Sought is the biaxial strain in the (001) plane that brings the minimum direct gap of CsCdCl3 (cubic perovskite) to 2.92 eV, to within 0.01 eV, as calculated with r2SCAN in GPAW. Results can be obtained for 0, +1.5, +3 and +4.5 %, and for no other settings.

The first run, at 0 %, gives 3.01 eV. Result of the first run: too high, at an extreme setting. That leaves the settings on one side only. Next: +3 %, which gives 2.83 eV.

Next comes +1.5 %, the available setting nearest to +1.5 %, where a straight line through the last two runs reaches the target. It gives 2.92 eV. Since this lies within the tolerance of the target value, no further runs are needed.